**Strain along [010] under uniaxial stress as a control on the extinction coefficient at 193 nm of SnS (Cmcm)**

At which strain along [010] under uniaxial stress does the extinction coefficient at 193 nm of SnS (Cmcm) come to 1.95, within 0.01? We answer this with rev-vdW-DF2 calculations in VASP 6.6.1. Runs are available at -1.6, -0.8, 0, +0.8 and +1.6 % and at no other setting.

The search begins at -0.8 %, which gives 2.02.

Since the value exceeds the target and one run gives no direction, we add a run at 0 %. It returns 2.00.

Drawing a straight line through the last two results places the target near +2.00 %. We take +1.6 %, the nearest setting we can use, and obtain 1.95.

This is within the tolerance, so the search ends.